Searching zinc-doped crystals for a target substitution energy

This search asks which of 8 zinc-doped crystals has a substitution energy of 0.67 eV to within 0.09 eV. Candidates are calculated one by one with PBE, using Quantum ESPRESSO. Earlier calculations give the change in volume per atom for every candidate, as listed here.

| candidate | crystal structure | defect | change in volume (%) |
|---|---|---|---|
| AlInCu2O4 | P-3m1 | Zn-doped, cell of 32 atoms | 2.20 |
| AlGaIn2N4 | I-4 | Zn-doped, cell of 32 atoms | 0.43 |
| Al4RuMo | Cmmm | Zn-doped, cell of 36 atoms | -0.06 |
| Al10WMo | P312 | Zn-doped, cell of 36 atoms | 0.02 |
| AlCuTe2 | I-42d | Zn-doped, cell of 32 atoms | -0.22 |
| InAs | zinc blende | Zn-doped, cell of 32 atoms | -1.66 |
| LaGaO3 | R-3c | Zn-doped, cell of 30 atoms | 0.68 |
| GaIn3N4 | P-43m | Zn-doped, cell of 32 atoms | 0.34 |

Earlier results for zinc-doped crystals show that those with a larger change in volume per atom mostly have a higher substitution energy. This guides the choice of candidates.

Our first choice is Zn-doped AlInCu2O4, with a result of 3.80 eV. This is too high, so we go to a crystal with a smaller change in volume per atom: Zn-doped AlCuTe2, whose change in volume per atom is -0.22 %. It gives 0.38 eV. A straight line through the last two points reaches the target at a change in volume per atom near -0.01 %. The best match left is Zn-doped Al10WMo, with a change in volume per atom of 0.02 %, which gives 0.55 eV. A straight line through the last two results puts the target at a change in volume per atom of about 0.19 %. Of the crystals left, Zn-doped GaIn3N4 comes nearest, at 0.34 %, and gives 2.08 eV. We did not find the crystal we were looking for. The results and the guiding rule narrow the change in volume per atom down to the range from 0.02 % to 0.34 %, yet no untried candidate on our list sits inside it. Of everything computed, Zn-doped Al10WMo's value of 0.55 eV came closest.